This page tracks a search through 10 crystals of space group Ibam for a volume per atom of 27.66 Å³ within 0.40 Å³, with each candidate calculated separately in Quantum ESPRESSO at the rev-vdW-DF2 level.

For guidance, the table below gives the known mean atomic mass of each candidate.

| candidate | mean atomic mass (u) |
|---|---|
| BeBr2 | 56.27 |
| SiS2 | 30.74 |
| GeTe | 100.11 |
| BeI2 | 87.60 |
| BeCl2 | 26.64 |
| SnS2 | 60.94 |
| SiTe2 | 94.43 |
| SiSe2 | 62.01 |
| GeS2 | 45.58 |
| GeSe | 75.80 |

Since earlier results for crystals of space group Ibam show that those with a higher mean atomic mass mostly have a larger volume per atom, we let the mean atomic mass guide which candidate comes next.

Starting with BeCl2, the volume per atom is 21.85 Å³.

Because the result is too low, we choose BeBr2 next, whose mean atomic mass of 56.27 u is higher. Its value is 26.42 Å³.

Drawing a straight line through the two latest results suggests a mean atomic mass of roughly 64.31 u. The closest remaining crystal is SiSe2, at 62.01 u, which yields 27.71 Å³.

With this result the search is complete, as this crystal is the one we set out to find.